# Screening crystals that contain sulfur for a chosen value of the minimum direct gap

Calculations with PBEsol+D3 in SIESTA are used, one candidate at a time, to find which of 15 crystals that contain sulfur has a minimum direct gap of 2.510 eV to within 0.100 eV.

Listed in the following table is the formation energy of each candidate, as obtained in earlier calculations.

```
candidate	structure	formation energy (eV/atom)
AlAgS2	I-42d	-0.8773
In2HgS4	I-4	-0.6395
CdCu2SiSe2S2	Fmm2	-0.4468
CsLiSO4	P6_3	-2.0419
Li2CdSnS4	I-42m	-0.9767
Mg5ZnS6	Cmmm	-1.5508
Na3SI	Pm-3m	-1.3604
Zn4TeS3	P3m1	-0.7088
LiInS2	R-3m	-1.1296
ZnCd5SeS5	P31m	-0.6950
MgZn3Se2S2	P3m1	-0.8977
Mg5Se2S3	R3m	-1.3892
Ga2In2Se3S	P3m1	-0.5565
MgZn4SeS4	R3m	-0.9142
Mg2SeS	P3m1	-1.3750
```

For crystals that contain sulfur, earlier results indicate that a higher formation energy usually comes with a smaller minimum direct gap. The search uses this as a guide.

First, LiInS2 is calculated, giving a minimum direct gap of 1.702 eV. To bring the value up, the next candidate is Mg5Se2S3, whose formation energy is lower at -1.3892 eV/atom. The result is 2.702 eV. According to a linear estimate from the last two results, the target lies at a formation energy of about -1.3394 eV/atom. Among those left, Na3SI is nearest (-1.3604 eV/atom) and gives 2.542 eV. Here the tolerance is met, and this crystal is the one that was looked for.